This page records a search among 8 crystals of space group P-6m2 for a maximum zone-centre phonon frequency without LO shift of 259.2 cm⁻¹ (tolerance 10.0 cm⁻¹). Each candidate was calculated individually with PW91 as implemented in SIESTA.

The table below gives, for each candidate, the bulk modulus obtained in earlier calculations.

| candidate | bulk modulus (GPa) |
|---|---|
| MgCdAsCl | 44 |
| K10IN3 | 14 |
| TaInO2 | 104 |
| Na3BrCl2 | 24 |
| Ge2SnC | 74 |
| NbMoN2 | 324 |
| KHfPBr2 | 40 |
| ScV2BrN2 | 147 |

For crystals of space group P-6m2, earlier results indicate that the maximum zone-centre phonon frequency without LO shift is mostly higher where the bulk modulus is higher. The choice of candidates follows this tendency. Starting with KHfPBr2, the result is 310.1 cm⁻¹. To lower the result, a candidate with a lower bulk modulus is needed. K10IN3, at 14 GPa, gives 264.4 cm⁻¹. Since the value is within the tolerance, this crystal is identified as the one sought, and no further candidates need to be examined.